The search is for a crystal among 11 crystals that contain bismuth whose minimum direct gap is 2.1 eV within 0.1 eV. Calculations with PBEsol in GPAW 26.7.0 are done for one candidate at a time. For each candidate, formation energy is already known from earlier calculations and is listed here:

| candidate | formation energy (eV/atom) |
|---|---|
| BaLiBi (P6_3/mmc) | -0.87 |
| Pb2Bi2O7 (Fd-3m) | -1.09 |
| Ge2Bi2Te5 (Cm) | -0.10 |
| Nb2CuBiO6 (Pmm2) | -1.84 |
| TaNb2BiO10 (P-4) | -2.15 |
| Bi3AsS3 (R3m) | -0.09 |
| Rb2NaBiF6 (P4/mmm) | -2.57 |
| AlBiO4 (P3_121) | -1.50 |
| TaBiO4 (Cmmm) | -2.10 |
| Y2Ni2BiSb (R3m) | -0.85 |
| LaSc2BiO6 (P-3m1) | -2.92 |

Previous results on crystals that contain bismuth were used as a guide. For these, a higher formation energy has mostly been accompanied by a smaller minimum direct gap.

1. Starting with Ge2Bi2Te5, a value of 0.3 eV is found.
2. The value is too low. A candidate with a lower formation energy, TaBiO4 at -2.10 eV/atom, was calculated next and yields 1.6 eV.
3. Taking the last two results as a straight line, the target corresponds to a formation energy of roughly -2.87 eV/atom. LaSc2BiO6 (-2.92 eV/atom) is the nearest remaining candidate, and 2.1 eV is obtained for it.

The result lies within tolerance, so this is the crystal being searched for.